### Finding the share of Hf replaced by Zr at which Hf3Si3N8 (R3) reaches a target volume per atom

The question here is the share of Hf replaced by Zr at which the volume per atom of Hf3Si3N8 (R3) comes to 11.52 Å³, within 0.01 Å³. It is answered by calculations with PBEsol in the unnamed code. Calculations can be done at 0, 33.3, 66.7 and 100 % and at no other setting.

At 66.7 %, the first run gives 11.61 Å³.

The result exceeds the target, and a single run gives no direction. A second run at 33.3 % yields 11.56 Å³.

A linear estimate from the last two runs puts the target at about 7 %. The nearest available setting, 0 %, gives 11.52 Å³.

This is within the tolerance, and the search ends.